The question addressed is which pressure gives ScGe2SbTe5 (P3m1) a minimum direct gap of 0.53 eV to within 0.01 eV. The answer comes from a series of HSE06 calculations in VASP. The geometries entering the workflow had already been relaxed using r2SCAN+rVV10, not the method of the property calculations. No runs can be made between the listed settings, which are 0, 1, 2 and 3 GPa.

At 0 GPa, the starting point, the result is 0.70 eV. With the starting setting at the edge of what is available and its result above the target, the search can only proceed in one direction. It moves to 1 GPa, where the calculation returns 0.60 eV. Following a straight line through the previous two runs, the target should lie near 1.7 GPa. The nearest setting that can be used is 2 GPa, and it yields 0.53 eV. The value is close enough to the target, and the workflow ends the search at this point.

Each run mentioned above appears in the table below, listed in the order of execution.

| pressure (GPa) | minimum direct gap (eV) |
|---|---|
| 0 | 0.70 |
| 1 | 0.60 |
| 2 | 0.53 |